Finding the biaxial strain in the (001) plane that gives LaTaO4 (Pbca) a wanted density

Using r2SCAN+SOC in the unnamed code, we calculate the density of LaTaO4 (Pbca) at several values of the biaxial strain in the (001) plane until it reaches 7.763 g/cm³, within 0.020 g/cm³. Calculations are available only at -2.4, -1.2, 0, +1.2 and +2.4 %, so the answer has to be chosen from among these settings.

We begin at −2.4 % and obtain 7.822 g/cm³. The result up to now is too high. It is known that stretching a crystal usually lowers its density, so the setting should be changed in that sense, and we therefore try 0 %, obtaining 7.673 g/cm³. Drawing a straight line through the last two results, we expect the target near −1.4 %. We therefore run at −1.2 %, the closest available setting, and obtain 7.752 g/cm³. With this result inside the tolerance, the search is finished.

Each run mentioned above appears once in the table that follows, in the order it was done.

| strain (%) | density (g/cm³) |
|---|---|
| −2.4 | 7.822 |
| 0 | 7.673 |
| −1.2 | 7.752 |